Calculations with PET-OMat-S in UPET were used to establish at which share of Bi replaced by Mg the Debye temperature of LiBi (P4/mmm) comes to 429.3 K, with a tolerance of 20.0 K. No settings other than 0, 25, 50, 75 and 100 % are accessible in the calculations.

Starting at 50 % gave 262.9 K.

Being below the target, this value calls for a second run to show which way to go. At 0 %, 121.0 K was obtained.

The change went the wrong way, so 75 % was calculated next, on the other side, giving 283.7 K.

Since the target was approached but not reached, the setting was taken further to 100 %, where 422.9 K was obtained.

The required value of 429.3 K is reproduced within the tolerance. No further settings were tried.